At what biaxial strain in the (0001) plane does the in-plane stress of Al2O3 (R-3c) reach 5.203 GPa, within 1.000 GPa? This is determined by calculations with PBE in Quantum ESPRESSO. Runs can be carried out at the following settings only: -2, -1, +1 and +2 %.

Starting at +2 %, the result is 10.282 GPa.

As more stretching needs more tensile stress, and the present result is too high, the setting +1 % lies on the appropriate side. Its run gives 5.318 GPa.

The target is 5.203 GPa, and this result falls within the tolerance. The search ends after two runs.